Calculations with vdW-DF-cx in SIESTA are carried out at several values of the biaxial strain in the (11-20) plane until the volume per atom of ScAlN2 (R-3m) lies within 0.1 Å³ of 9.7 Å³. Calculations are available at the following settings only: -1, 0, +1 and +2 %.

At 0 %, the starting point, the result is 9.9 Å³. It is known that stretching a crystal usually gives it more volume. With the current value too high, the appropriate next setting is therefore -1 %, giving 9.7 Å³. This falls within the tolerance of the target, so the search ends.